The band gap of LiNbCl6 (R-3) as a function of the strain along [0001] under uniaxial stress

To find out at which strain along [0001] under uniaxial stress the band gap of LiNbCl6 (R-3) equals 1.958 eV to within 0.004 eV, a series of PBEsol calculations was run in GPAW. Only the settings -2.4, -1.6, -0.8 and 0 % were available for the runs.

I started with a run at 0 %, which gives 2.047 eV. Run one used an end setting and came out too high. That leaves settings on one side only. Next is -0.8 %, which gives 2.018 eV.

Drawing a straight line through the last two results, the target would be reached at about -2.46 %. The closest setting available is -2.4 %, and it gives 1.959 eV. This value is sufficiently close to the target, and so no further runs were needed.